Here is how I searched 13 crystals that contain gallium for a mean nearest-neighbour distance of 2.4940 Å, within 0.0300 Å. The runs used PBEsol+D3 in SIESTA 5.4.2, one candidate at a time.

Here are the candidates with their known mean atomic masses:

```json
[
  {"candidate": "GaCuTeSe", "structure": "I2_12_12_1", "mean atomic mass (u)": 84.96},
  {"candidate": "Ga4AsP3", "structure": "P-43m", "mean atomic mass (u)": 55.84},
  {"candidate": "GaInSbP", "structure": "Pm", "mean atomic mass (u)": 84.32},
  {"candidate": "GaAgO2", "structure": "P6_3/mmc", "mean atomic mass (u)": 52.40},
  {"candidate": "AlGaCu2O4", "structure": "P-3m1", "mean atomic mass (u)": 35.97},
  {"candidate": "Ga5Sb4P", "structure": "Imm2", "mean atomic mass (u)": 86.66},
  {"candidate": "Ga3AlN4", "structure": "P3m1", "mean atomic mass (u)": 36.52},
  {"candidate": "Ga6SbAs3N2", "structure": "P3m1", "mean atomic mass (u)": 66.07},
  {"candidate": "GaIn3Se3S", "structure": "P3m1", "mean atomic mass (u)": 85.39},
  {"candidate": "GaInAs2", "structure": "P-4m2", "mean atomic mass (u)": 83.60},
  {"candidate": "GaAlSb2", "structure": "P3m1", "mean atomic mass (u)": 85.06},
  {"candidate": "Al2Ga3Sb5", "structure": "R3m", "mean atomic mass (u)": 87.19},
  {"candidate": "LiGaTe2", "structure": "I-42d", "mean atomic mass (u)": 82.97}
]
```

Among crystals that contain gallium, a higher mean atomic mass mostly goes with a larger mean nearest-neighbour distance. That guides the choice here. I started with Ga5Sb4P, which gave 2.5353 Å. That is too high, so I picked a crystal with a lower mean atomic mass: GaInAs2, at 83.60 u. It gave 2.5108 Å. That matches 2.4940 Å within the tolerance. This is the one. It took two runs.